Calculations with PBEsol in the unnamed code are used to find the biaxial strain in the (0001) plane that gives CrMo3N4 (P-6m2) a mean nearest-neighbour distance of 2.0894 Å, with a tolerance of 0.0010 Å. Runs are available at -1.6, -0.8, 0, +0.8 and +1.6 % and at no intermediate or further settings.

A first run at 0 % results in 2.0961 Å. It is known that stretching a crystal usually moves its atoms apart. With the current value too high, this points to -1.6 % as the next setting. The run gave 2.0833 Å. The straight line through the two most recent results crosses the target at about -0.84 %. At -0.8 %, the nearest setting available, the result is 2.0897 Å. This meets the target within the tolerance. The search stops here, with three runs made in total.